Which of 10 crystals that contain silicon has a minimum direct gap of 2.5 eV, within 0.1 eV? We calculated the minimum direct gap with SCAN in GPAW 26.7.0, one candidate at a time. For all candidates, the mean atomic mass is known in advance, as listed below.

```
candidate	structure	mean atomic mass (u)
SiGe	P-3m1	50.36
SiGe3	P3m1	61.49
HfSiO4	Cmmm	45.10
HfSiC2	R3m	57.65
SiGeO4	Cmmm	27.45
K2SiF6	Fm-3m	24.47
SiGe	Pmma	50.36
Si7Ge	P-43m	33.65
SiGe	Imm2	50.36
Si3Ge	Fmm2	39.22
```

Earlier results establish a tendency within crystals that contain silicon: those with a higher mean atomic mass mostly have a smaller minimum direct gap. The candidates were chosen with this in mind. The search started with SiGe (Imm2), whose minimum direct gap comes out as 1.3 eV. With the value below the target, the search moved to HfSiO4, a crystal with a lower mean atomic mass (45.10 u), which gives 2.5 eV. This crystal thus satisfies the target of 2.5 eV within the tolerance and is the one sought.